This search looks for the share of Zn replaced by Cd that gives MgZnTe2 (P3m1) a density of 4.62 g/cm³, allowing 0.01 g/cm³. All runs are done in GPAW 26.7.0 with r2SCAN. Runs are possible only at the following settings: 0, 33.3, 66.7 and 100 %.

Starting point: 66.7 %, with a result of 4.70 g/cm³. The value is too high. With a single run the direction is unknown, so a second run follows at 0 %, giving 4.61 g/cm³. This is within the tolerance of the target, and the search stops after two runs.